**Search over biaxial strain in the (001) plane for a set strain normal to the plane in BaO2 (I4/mmm)**

The aim is to find the biaxial strain in the (001) plane at which the strain normal to the plane of BaO2 (I4/mmm) reaches -1.21 %, to within 0.10 %. Calculations with PBEsol in VASP are used for this. Runs can be performed only at -2.4, -1.2, +1.2 and +2.4 %.

The first run, at +1.2 %, gives -0.60 %. Because a crystal that is stretched in a plane usually gets thinner across it, a value that is too high points towards +2.4 %. That setting yields -1.16 %. This is within the tolerance, so the search ends.